# Target shear modulus in crystals that contain strontium

Which of 12 crystals that contain strontium has a shear modulus of 86 GPa within 3 GPa? Candidates calculated in turn with SevenNet-l3i5 using SevenNet 0.13.0.

From earlier calculations, volume per atom is already available for each candidate:

| candidate | volume per atom (Å³) |
|---|---|
| Sr6GaBiO2 (P4/mmm) | 28.0 |
| BaSrHfTiO6 (P4_2/mmc) | 13.6 |
| BaSrTiNbO6 (F-43m) | 13.4 |
| SrMg4Ti (P-6m2) | 26.7 |
| BaSrHf2O6 (Cmmm) | 14.5 |
| BaSrRu2O6 (Amm2) | 13.1 |
| Ba2SrO3 (P-3m1) | 20.5 |
| BaSrZr2O6 (Fm-3m) | 15.1 |
| Sr4Li4Al3Sn (P3m1) | 28.3 |
| Sr4Al6O13 (I-43m) | 16.7 |
| Ba2SrHf3O9 (P-3m1) | 14.6 |
| Sr2TaFeO6 (P4/mmm) | 13.1 |

Guide for the search: in earlier results for crystals that contain strontium, shear modulus mostly falls as volume per atom rises, a larger volume per atom going with a lower shear modulus. Began with Sr4Li4Al3Sn, which gives 13 GPa. This is too low, so the next candidate has a smaller volume per atom: Ba2SrHf3O9, with 14.6 Å³. It gives 97 GPa. Estimate by straight line: volume per atom ≈ 16.4 Å³. Next Sr4Al6O13 (16.7 Å³): 30 GPa. From the last two results, linearly, target at volume per atom ≈ 14.9 Å³. BaSrZr2O6 comes closest with 15.1 Å³ and gives 88 GPa. This is the crystal sought. Search closed.